This section seeks the biaxial strain in the (0001) plane that brings the volume per atom of Sc2TiAgN4 (P-6m2) to 12.72 Å³, within 0.02 Å³. The calculations are done with PBEsol in VASP. Within this work, runs are possible at -1.5, -1, -0.5 and 0 % and at no other settings.

First, 0 % is tried, giving 12.75 Å³. It is known that stretching a crystal usually gives it more volume. With the present value too high, the next run therefore uses −0.5 %, which yields 12.67 Å³. The search ends without a match. Between −0.5 % and 0 %, which are neighbours among the available settings, the result passes the target of 12.72 Å³, yet both values stay outside the tolerance. Of the two, 0 % comes closest, at 12.75 Å³, and linear interpolation places the target near −0.19 %.